Which of the crystals that contain aluminium meets a target maximum zone-centre phonon frequency without LO shift

Target: a maximum zone-centre phonon frequency without LO shift of 263 cm⁻¹, within 20 cm⁻¹. Candidates: 16 crystals that contain aluminium. Method: r2SCAN in VASP, one calculation per candidate. Earlier calculations already give the mean nearest-neighbour distance of each candidate:

```
candidate     structure  mean nearest-neighbour distance (Å)
Al2InBiP2            Cm                               2.4566
Ti3Al          P6_3/mmc                               2.8177
NbAlO4            P-4m2                               1.8962
Al2In         CdI2 type                               2.8827
Al5As3P2            R3m                               2.4034
Al3As2N           I-4m2                               2.2135
Al3InSb4          I-42m                               2.6943
Al3B2As3P2          R3m                               2.1966
CaAlBiO          P6_3mc                               2.1694
AlInSbN            P3m1                               2.1581
YAl2        cubic Laves                               2.9352
Ti2AlGa            Cmmm                               2.7916
SrAlGeH            P3m1                               2.1160
Al2InSbP2            Cm                               2.4447
Al2SbAs          P4/mmm                               2.7519
AlInAs2           P-4m2                               2.5136
```

The choice is guided by a trend seen earlier for crystals that contain aluminium: those with a larger mean nearest-neighbour distance tend to have a lower maximum zone-centre phonon frequency without LO shift.

First up is Al2InSbP2, which gives 435 cm⁻¹.

Above target. Next is Al3InSb4, chosen for its larger mean nearest-neighbour distance (2.6943 Å), and it gives 328 cm⁻¹.

Using a linear estimate, a mean nearest-neighbour distance of about 2.8459 Å should hit the target. The best match left is Ti3Al, with 2.8177 Å, and its result is 319 cm⁻¹.

The result is above the target. Moving to a larger mean nearest-neighbour distance, we try Al2In (2.8827 Å), which gives 269 cm⁻¹.

This crystal fits the target, and the search ends here.